Take Si3Ge3N8 (P3). Which biaxial strain in the (11-20) plane gives it a volume per atom of 11.722 Å³, to within 0.020 Å³? We'll find out by running PBEsol in GPAW. The choices are 0, +1, +2 and +3 %. Those are the only settings we can run.

Start with +3 %. It comes out at 12.022 Å³. The last value was too high. We know stretching a crystal usually gives it more volume. That tells us the side to search. +1 % is next, and it gives 11.725 Å³. That is close enough to 11.722 Å³. The search is done after two runs.